### Finding the share of Se replaced by S that gives Al2TeSe (single layer) a chosen in-plane Young's modulus

r2SCAN calculations in VASP 6.6.1 are used to find the share of Se replaced by S at which the in-plane Young's modulus of Al2TeSe (single layer) equals 70.9 N/m to within 0.2 N/m. Runs are available at 0, 33.3, 66.7 and 100 % and at no other settings.

A first calculation at 33.3 % returns 69.7 N/m. This is too low. With a single run we cannot tell which direction to move, so a second run is made at 66.7 %. It gives 71.0 N/m.

With this result inside the tolerance, we stop after two runs. By interpolation, the setting for exactly 70.9 N/m lies at about 64.1 %.